Question: which of 11 crystals of space group R3 reaches a transverse speed of sound of 2.59 km/s, within 0.06 km/s? I answer it one calculation at a time, with PET-OMat-S in UPET. I already have the mean atomic mass for each candidate. It is listed here:

| candidate | mean atomic mass (u) |
|---|---|
| Mg2GeSnO6 | 33.59 |
| LaAl2BiO6 | 49.78 |
| ScAl2RuO6 | 29.60 |
| FeNi2TeO6 | 39.68 |
| In8AsN7 | 68.22 |
| ScAlBi2O6 | 58.59 |
| Fe3RuC4 | 39.58 |
| NaFeBi2O6 | 59.28 |
| Li2ZrMoO6 | 29.70 |
| ScGaBi2O6 | 62.86 |
| ScBBi2O6 | 56.97 |

I rely on a trend seen in earlier results for crystals of space group R3: a higher mean atomic mass usually means a lower transverse speed of sound.

1. I start with ScAl2RuO6. Its transverse speed of sound comes out at 4.06 km/s.
2. That is above the target. Next is ScAlBi2O6, with a higher mean atomic mass of 58.59 u. Result: 2.70 km/s.
3. A linear estimate gives a mean atomic mass of about 60.93 u. Among the remaining candidates, NaFeBi2O6 is closest with 59.28 u. It gives 2.57 km/s.

This crystal meets the target. Done after three runs.